We seek the biaxial strain in the (001) plane at which Sc3InN (Pm-3m) has a density of 5.050 g/cm³, to within 0.020 g/cm³. The answer comes from PET-MAD-S 1.6 calculations run in UPET 0.3.1. Calculations are available only at -4.5, -3, -1.5 and 0 %.

A first run at −4.5 % gives 5.262 g/cm³. Because stretching a crystal usually lowers its density, the search can respond to a value that is too high in a definite way. It continues with −3 %. That run gives 5.159 g/cm³. A linear estimate based on the two most recent runs gives about −1.4 %. The nearest setting available is −1.5 %, and the result there is 5.055 g/cm³. The target of 5.050 g/cm³ is thus met within the tolerance. The search ends after three runs.